At which share of Te replaced by S does the bulk modulus of Cd4Te3Se (Amm2) reach 48.59 GPa, within 0.70 GPa? Stillinger-Weber calculations in LAMMPS 22 Jul 2025 are used to find out. Runs are available only at 0, 33.3, 66.7 and 100 %.

The search starts at 100 %, where the value is 59.11 GPa. With the first run at an end of the range and its result too high, the remaining candidates lie on one side. 33.3 % is run next and gives 48.23 GPa. This is within the tolerance, and the search ends. The exact target of 48.59 GPa would lie near 35.5 %, judging by interpolation between runs.